**Finding the strain along [010] under uniaxial stress that gives Nb2MoO8 (Cmm2) the wanted volume per atom**

We want to find the strain along [010] under uniaxial stress at which Nb2MoO8 (Cmm2) has a volume per atom of 13.74 Å³, give or take 0.01 Å³. To find it, we run WC in SIESTA 5.4.2. The set of possible runs is limited to -3.6, -2.4, -1.2 and 0 %.

So first we try -1.2 %. That gives 13.88 Å³. The value so far is too high. We know that stretching a crystal usually gives it more volume, so the next setting should lie on the side that corrects this. That points to -2.4 %, which gives 13.81 Å³. Using a straight line through the two latest runs, we'd expect the target at about -3.6 %. We run the nearest setting, -3.6 %, and get 13.75 Å³. This result is within the tolerance, which ends the search.

For reference, here is every run in the order it was made.

\begin{tabular}{lr}
\hline
strain (\%) & volume per atom (Å³) \\
\hline
-1.2 & 13.88 \\
-2.4 & 13.81 \\
-3.6 & 13.75 \\
\hline
\end{tabular}